### How to set the strain along [11-20] under uniaxial stress so that Zn2SeS (P3m1) reaches a chosen band gap

At what strain along [11-20] under uniaxial stress does Zn2SeS (P3m1) reach a band gap of 1.329 eV, to within 0.008 eV? Calculations with PBE in VASP can settle this. You can't pick an arbitrary value here. Runs are possible only at 0, +1.5, +3 and +4.5 %.

A first calculation at 0 % comes out at 1.383 eV. Too high on the first try, and that try was already at one end of the range. So the remaining candidates all lie on one side, and the next run uses +1.5 %, giving 1.329 eV. That meets the target within the tolerance, and the search ends here.